### Search over biaxial strain in the (100) plane for a target volume per atom of KNaTa2O6 (Amm2)

Runs with SevenNet-0 in SevenNet 0.13.0 were carried out on KNaTa2O6 (Amm2) to find the biaxial strain in the (100) plane that gives a volume per atom of 12.672 Å³, within 0.060 Å³. Calculations can be carried out only at the following settings: -1.5, 0, +1.5 and +3 %.

A first run was made at 0 %, giving 12.861 Å³.

It is known that stretching a crystal usually gives it more volume. As the current value is too high, -1.5 % is chosen for the next run, and a value of 12.555 Å³ is obtained. Between the neighbouring settings -1.5 % and 0 %, the results pass the target of 12.672 Å³, yet neither is within the tolerance. It is estimated by linear interpolation that the target is reached at about -0.9 %. The closest value obtained is 12.555 Å³, with -1.5 %.